## Selecting from crystals that contain carbon by net spin moment per atom

Among 10 crystals that contain carbon, we look for one with a net spin moment per atom of 0.76 μB, within 0.03 μB. Each candidate is calculated in turn, using PBE in SIESTA.

From earlier calculations, the candidates have these values of mean nearest-neighbour distance:

```
candidate,mean nearest-neighbour distance (Å)
Fe3NiC4 (Cm),1.7456
TiCrCN (Cm),2.0854
GaFe3C (Pm-3m),2.0473
Mn3IrC (P-4m2),2.0790
HfCrCN (Cm),2.1622
ZrCrCN (Cm),2.1698
VSi5C6 (P3m1),1.9090
Mn3GaC (Pm-3m),2.0681
AlFe3C (Pm-3m),2.0380
FeCO3 (R-3c),1.4736
```

In earlier results for crystals that contain carbon, candidates with a larger mean nearest-neighbour distance have mostly had a smaller net spin moment per atom, which points the search in a useful direction.

For the first candidate, FeCO3, the calculation gives 0.80 μB.

To bring the value down, we pick Fe3NiC4, whose mean nearest-neighbour distance of 1.7456 Å is larger. This yields 0.78 μB.

This is the crystal we were looking for, and the search ends here.